Finding a crystal with a chosen surface energy among films with (11-20) faces that contain sulfur

This search looks among 14 films with (11-20) faces that contain sulfur for one whose surface energy is 0.198 J/m² within 0.030 J/m², calculating candidates one by one with LDA in CP2K 2026.2. The table below gives the mean nearest-neighbour distance of each candidate, taken from earlier calculations.

| candidate | crystal structure | film | mean nearest-neighbour distance (Å) |
|---|---|---|---|
| GeSnTeS(11-20) | R3m | 8.3 Å | 2.5560 |
| Al2CS(11-20) | R3m | 6.8 Å | 1.9256 |
| NiS(11-20) | R3m | 18.8 Å | 2.1742 |
| CdPbSeS(11-20) | R3m | 8.0 Å | 2.5904 |
| Pb2SeS(11-20) | R3m | 6.3 Å | 2.6380 |
| Cd2SeS(11-20) | P3m1 | 4.2 Å | 2.4697 |
| CdZnS2(11-20) | R3m | 7.9 Å | 2.3314 |
| MgZnSeS(11-20) | P3m1 | 6.1 Å | 2.3435 |
| NaBiS2(11-20) | R-3m | 8.0 Å | 2.6114 |
| AlTlSeS(11-20) | R3m | 5.5 Å | 2.4603 |
| SnPbTeS(11-20) | R3m | 4.3 Å | 2.6993 |
| Zn2SeS(11-20) | R3m | 5.8 Å | 2.2835 |
| Zn3Cd2Se2S3(11-20) | R3m | 5.9 Å | 2.3269 |
| Hg2TeS(11-20) | R3m | 8.8 Å | 2.5483 |

The choice of candidates was guided by earlier results for films with (11-20) faces that contain sulfur, in which a larger mean nearest-neighbour distance mostly came with a lower surface energy.

1. Starting with CdZnS2(11-20), the calculated surface energy is 0.487 J/m².
2. Since the result lies above the target, we turn to a crystal with a larger mean nearest-neighbour distance, namely Hg2TeS(11-20) (2.5483 Å), which yields 0.208 J/m².

This crystal therefore meets the target of 0.198 J/m², which completes the search after two runs.